The aim is to find the biaxial strain in the (001) plane at which the mean nearest-neighbour distance of Sc5AlN6 (C2/m) reaches 2.176 Å, within 0.003 Å. This is determined by calculations with PBE in VASP. Results may be obtained at -2, -1, 0, +1 and +2 %, but not at intermediate or other settings.

The first run, at 0 %, gives 2.194 Å.

At this stage the result was too high. It is known that stretching a crystal usually moves its atoms apart. Accordingly, the search moved to −1 %, where the calculated value was 2.176 Å.

This satisfies the tolerance. In total the search comprised two runs.